# Target volume per atom: a search over crystals of space group Amm2 that contain antimony

The aim is to find, among 14 crystals of space group Amm2 that contain antimony, one with a volume per atom of 23.2 Å³ (tolerance 0.6 Å³). Each candidate is calculated in turn with PBEsol in Quantum ESPRESSO 7.5.

Each candidate with its known mean atomic mass:

\begin{tabular}{lr}
\hline
candidate & mean atomic mass (u) \\
\hline
In4SbAs2P & 95.23 \\
Al3GaSb3P & 68.37 \\
Ga2In2SbP3 & 72.97 \\
K3TaNbSbO9 & 43.79 \\
Ga4Sb3P & 84.39 \\
AgAu2Sb & 155.89 \\
MgSiSb2O8 & 35.33 \\
TaSbO5 & 54.67 \\
Li2NbSbO6 & 32.45 \\
InSb3Se2O4 & 70.20 \\
Y3Sc3FeSb2 & 77.88 \\
Al4SbP3 & 40.33 \\
Sc2Hf4FeSb2 & 122.58 \\
ScBSb2 & 74.82 \\
\hline
\end{tabular}

Earlier results show that, for crystals of space group Amm2 that contain antimony, the volume per atom is mostly larger when the mean atomic mass is higher. This guides which candidate comes next.

We start with MgSiSb2O8, which gives 12.6 Å³. Since the value is too low, we pick In4SbAs2P with its higher mean atomic mass (95.23 u) and obtain 29.0 Å³. A linear estimate from the last two results points to a mean atomic mass near 74.05 u, so we take ScBSb2 (74.82 u), the nearest remaining, and get 20.6 Å³. By a straight line through the last two results, the target lies at a mean atomic mass of about 81.14 u. The closest remaining crystal, Ga4Sb3P (84.39 u), gives 26.3 Å³. A straight line through the last two results puts the target at a mean atomic mass of about 79.19 u. Closest among those left is Y3Sc3FeSb2 (77.88 u), which gives 23.4 Å³. The target, 23.2 Å³, is met within tolerance, so the search ends with this crystal after five runs.